**A search among crystals that contain tellurium for a crystal with a given longitudinal speed of sound**

Among 15 crystals that contain tellurium, we seek one whose longitudinal speed of sound equals 4.8 km/s within 0.1 km/s. The longitudinal speed of sound is computed with PET-MAD-S 1.6 in UPET 0.3.1, for a single candidate per run.

For each candidate, the volume per atom is known from previous calculations, as listed here.

```
candidate    structure  volume per atom (Å³)
SnTe         rock salt                 32.57
Ge2TeSe         P4/mmm                 24.63
Zn6Te5Se          Cmmm                 22.84
Mg2CdTe2Se        P3m1                 31.64
Mg2TeS            P3m1                 27.78
NaAlTe2          I-42d                 33.77
Bi2Sb2Te5Se         Pm                 34.16
Mg3Te2Se         I-4m2                 31.11
ScInTe2           R-3m                 30.34
Cd2TeSe          P-4m2                 32.02
MgHgTeSe          Pmm2                 31.21
Zn4TeS3           P3m1                 21.71
ZnSn2Te3         P-3m1                 29.11
Zn7Te5SeS           Cm                 26.23
InCuTe2           C2/m                 24.79
```

The choice is guided by earlier results for crystals that contain tellurium. In those, crystals with a larger volume per atom mostly show a lower longitudinal speed of sound.

Run 1: Mg2TeS, which gives 4.6 km/s.

The result is below the target. We therefore choose a candidate with a smaller volume per atom, namely Zn7Te5SeS (26.23 Å³), and obtain 4.0 km/s.

The result for Zn7Te5SeS moved away from the target, against the rule of thumb. So the volume per atom is not all that counts. We continue the search. We are below the target and go to a smaller volume per atom: the calculation for Zn4TeS3, with a volume per atom of 21.71 Å³, yields 4.8 km/s.

This crystal is therefore the one we were looking for, and the search ends after three runs.